## Selecting among crystals with the rock-salt structure by lattice parameter a

Among 10 crystals with the rock-salt structure, we look for one with a lattice parameter a of 5.623 Å, to within 0.050 Å. Candidates are calculated one after another with PET-OMat-S in UPET.

Each candidate comes with its mean atomic mass, which is already known:

| candidate | mean atomic mass (u) |
|---|---|
| FeAs | 65.38 |
| SnO | 67.35 |
| ScSe | 61.96 |
| LuN | 94.49 |
| ZrN | 52.62 |
| MoC | 53.98 |
| TaP | 105.96 |
| ErP | 99.12 |
| ScSb | 83.36 |
| InSb | 118.29 |

Earlier results hold a useful trend for crystals with the rock-salt structure. Their lattice parameters a mostly rise with their mean atomic masses, so a higher mean atomic mass points to a larger lattice parameter a, and this guides the choice. The first candidate is FeAs, with a lattice parameter a of 4.946 Å. The result is too low. With a higher mean atomic mass of 99.12 u, ErP is next and gives 5.613 Å. That meets the tolerance. The search ends here after two runs.